The question addressed is at which pressure the lattice parameter a of Ga2O3 (C2/m) reaches 12.29 Å, within 0.01 Å. This is answered by PET-OMat-S calculations in UPET. The runs are limited to 0, 1.5, 3 and 6 GPa, and no other settings can be calculated.

A first run was made at 0 GPa, giving 12.49 Å. The result so far is too high. Given that pressure usually shortens the lattice parameters, the appropriate next setting is 3 GPa, and the value obtained with it is 12.39 Å. Drawing a straight line through the last two results gives about 6.0 GPa for the target. At 6 GPa, the nearest setting available, 12.29 Å was found. The tolerance is met, so the search is ended here.

A summary of all runs is given below, arranged in the order of their execution.

```
pressure (GPa)  a (Å)
0               12.49
3               12.39
6               12.29
```